Mean nearest-neighbour distance as a selection criterion for crystals that contain tin

Which of 13 crystals that contain tin has a mean nearest-neighbour distance of 1.923 Å, within 0.040 Å? The mean nearest-neighbour distance is calculated for one candidate at a time with SevenNet-0 in SevenNet 0.13.0. The candidates and their known mean atomic masses are listed here.

| candidate | structure | mean atomic mass (u) |
|---|---|---|
| Ni2AuSn3 | P6_3/mmc | 112 |
| CsRbSnBr2Cl4 | I-4m2 | 71 |
| HfSnO4 | P-4m2 | 60 |
| MnCoSn4 | I422 | 98 |
| SnPbSeO2 | I4mm | 87 |
| Mo6SnS8 | R-3 | 63 |
| Sn2Pb3Se3S2 | R-3m | 116 |
| GeSn3Te4 | Pm-3m | 117 |
| SnO2 | C222_1 | 50 |
| Fe4Si3Sn | R3 | 53 |
| Ge2SnO6 | C222 | 40 |
| SnPb3S4 | P4/mmm | 109 |
| Ge2Sn2Pb3C3 | R3m | 104 |

For crystals that contain tin, earlier calculations indicate that the mean nearest-neighbour distance is mostly larger where the mean atomic mass is higher. The selection of candidates follows this trend.

Starting with HfSnO4, one obtains 2.056 Å.

With the result above the target, SnO2 follows, having a mean atomic mass of 50 u, which is lower. Its result is 1.949 Å.

With the target of 1.923 Å met within the tolerance, the search ends here, after two runs, with this crystal.